The target is an in-plane stress of −2.38 GPa for ZnCd2Se2S (Cm), with a tolerance of 0.20 GPa. The setting to be varied is the biaxial strain in the (100) plane. All runs use Stillinger-Weber in LAMMPS. Calculations are available only at the following settings: -2, -1, +1 and +2 %.

The first run, at −1 %, gives −1.21 GPa. So far the result is too high. It is known that more stretching needs more tensile stress. The search therefore moves to −2 %. The value there is −2.45 GPa. The target of −2.38 GPa is thus met. The search required two runs. If we interpolate between the runs, exactly −2.38 GPa corresponds to about −1.94 %.